Among 8 crystals of the CsCl type that contain oxygen, the one sought has a volume per atom of 16.0 Å³, allowing 0.3 Å³. Its volume per atom is obtained candidate by candidate with r2SCAN in the unnamed plane-wave code.

For every candidate the mean atomic mass is already available:

\begin{tabular}{lr}
\hline
candidate & mean atomic mass (u) \\
\hline
SrO & 51.81 \\
CoO & 37.47 \\
PbO & 111.60 \\
NiO & 37.35 \\
CaO & 28.04 \\
MgO & 20.15 \\
CO & 14.00 \\
SnO & 67.35 \\
\hline
\end{tabular}

In earlier results for crystals of the CsCl type that contain oxygen, crystals whose mean atomic mass is higher mostly had a larger volume per atom. The search follows this rule within the family.

For CoO, the first candidate, the calculation gives 8.9 Å³.

With the result too low, SnO is chosen for its higher mean atomic mass of 67.35 u. It returns 15.0 Å³.

The value is below the target. A candidate with a higher mean atomic mass, PbO at 111.60 u, gives 16.1 Å³.

With this result, the crystal sought has been found, and the search stops after three runs.